## Biaxial strain in the (110) plane as a handle on the in-plane stress of CaSn3 (Cu3Au type)

For CaSn3 (Cu3Au type), the task is to tune the biaxial strain in the (110) plane until the in-plane stress is 1.499 GPa to within 0.300 GPa. The calculations were done with r2SCAN in the unnamed code. The calculations can only be done at -3, -1.5, +1.5 and +3 %. Any answer has to come from that set.

The first setting tried is -1.5 %, which gives -1.556 GPa.

The value so far is too low. Since more stretching needs more tensile stress, the next setting to try is +3 %, which gave 2.624 GPa.

The linear estimate from the last two runs is about +1.8 %. I used the nearest available setting, +1.5 %, and got 1.405 GPa.

Good enough, as it's inside the tolerance, and the search ends there.